Here's the question. At what strain along [001] under uniaxial stress does the mean nearest-neighbour distance of Y2ScInN4 (C2/m) reach 2.2923 Å, within 0.0010 Å? We answer it with LDA calculations in CP2K. We can't pick any setting we like. We can run at -2.4, -1.2, 0, +1.2 and +2.4 %, and only there.

The first run is at +2.4 %, and it gives 2.3065 Å.

Our value is too high. Because stretching a crystal usually moves its atoms apart, the next step is 0 %. It gives 2.2992 Å.

Put a straight line through those two points. The target sits at roughly −2.3 %. We run −2.4 %, the nearest setting, and get 2.2787 Å.

A linear estimate from the last two runs says about −0.8 %. Closest available is −1.2 %. It gives 2.2920 Å.

This one is within the tolerance. So we are finished. It took four runs.